This search goes through 8 films that contain zinc to find one with a work function of 4.4 eV within 0.1 eV. Candidates are calculated one by one using PBE in SIESTA. Earlier calculations give the mean nearest-neighbour distance for each of the candidates, as listed below.

```
candidate      crystal structure                    film  mean nearest-neighbour distance (Å)
Zn3HgPt2(001)                  –  7 Å, Hg at the surface                                2.580
ZnSnN2(11-20)              P-6m2                   3.7 Å                                2.069
ScZn2Cd(0001)                  –  7 Å, Zn at the surface                                2.898
ZnAl2(10-10)           CdI2 type                  14.5 Å                                2.729
LuScZnPt(110)                  –  9 Å, Lu at the surface                                2.791
Zn2NiCu(110)              P4/mmm                   7.7 Å                                2.487
MgZn(001)                   C2/m                  18.4 Å                                2.765
Sc2ZnPt(110)                   –  9 Å, Sc at the surface                                2.756
```

For films that contain zinc, earlier results suggest that the mean nearest-neighbour distance and the work function move in opposite directions: a larger mean nearest-neighbour distance mostly means a smaller work function. The choice of candidate follows this rule.

Our first candidate, ScZn2Cd(0001), gives a work function of 2.9 eV. That is too low, so we move to a crystal with a smaller mean nearest-neighbour distance: Zn2NiCu(110), at 2.487 Å. It gives 3.9 eV. Since the result is too low, the next candidate should have a smaller mean nearest-neighbour distance. We take ZnSnN2(11-20) (2.069 Å) and get 4.4 eV. With this result, the crystal we were after has been found.